### Search among crystals that contain gallium for a crystal with the wanted formation energy

Aim: find among 12 crystals that contain gallium one whose formation energy is -0.19 eV/atom, within 0.03 eV/atom. Candidates are run one by one with PBEsol in VASP.

Earlier calculations give the following values of volume per atom for the candidates.

```
candidate           volume per atom (Å³)
GaIn2As3 (P3m1)                   26.405
Al2GaP2N (Cm)                     16.494
Al2Ga2P3Cl3 (C2)                  19.893
GaCd2AgS4 (Pmn2_1)                22.845
GaIn4Sb3P2 (Imm2)                 29.287
Zn3Ga2Au3 (Amm2)                  15.918
GaHO2 (Pmn2_1)                     7.834
Ga3AsPN (P2_1)                    17.330
Ga2CuAgTe2Se2 (C2)                25.518
Mg2GaCuS4 (I-42m)                 20.324
ScGaP2 (P3m1)                     22.680
Zr2GaBi (Amm2)                    21.456
```

Among crystals that contain gallium, a larger volume per atom has mostly gone with a higher formation energy in earlier results. The search uses this as a guide.

Starting with Mg2GaCuS4: -0.99 eV/atom.

Below target, hence a candidate with a larger volume per atom: GaIn4Sb3P2, with 29.287 Å³, giving -0.12 eV/atom.

On a straight line through the last two results, the target would lie at a volume per atom of roughly 28.566 Å³. Among the remaining candidates GaIn2As3 comes closest, with 26.405 Å³. It gives -0.21 eV/atom.

That matches the target of -0.19 eV/atom. Search closed after three runs.